LDA calculations in SIESTA are run one candidate at a time to find which of 11 crystals that contain calcium has an effective hole mass of 1.8 mₑ, within 0.1 mₑ.

The table below lists the band gap of each candidate, taken from earlier calculations.

| candidate | band gap (eV) |
|---|---|
| SrCaO2 (Pnma) | 3.1 |
| BaCa3Zr4O12 (P-42m) | 3.7 |
| Ca2TaBiO6 (I4/m) | 2.5 |
| NaCaP (P-62m) | 1.2 |
| CaF2 (fluorite) | 7.4 |
| Ca2ScTaO6 (Fm-3m) | 3.1 |
| Ca2SiO4 (I4/mmm) | 4.2 |
| Ca3MgSe4 (Imm2) | 2.1 |
| Ba3CaTa2O9 (P-3m1) | 3.2 |
| Ca3SnTe4 (Pm-3m) | 0.4 |
| CaZn3O4 (I-42m) | 1.7 |

Earlier results for crystals that contain calcium show that those with a larger band gap mostly have a larger effective hole mass, and this guides the choice.

The first candidate is Ca2TaBiO6, with an effective hole mass of 0.5 mₑ. CaF2 follows, as its band gap of 7.4 eV is larger and the last result was too low. The result is 1.8 mₑ. This matches the target of 1.8 mₑ within the tolerance, and after two runs the crystal sought has been found.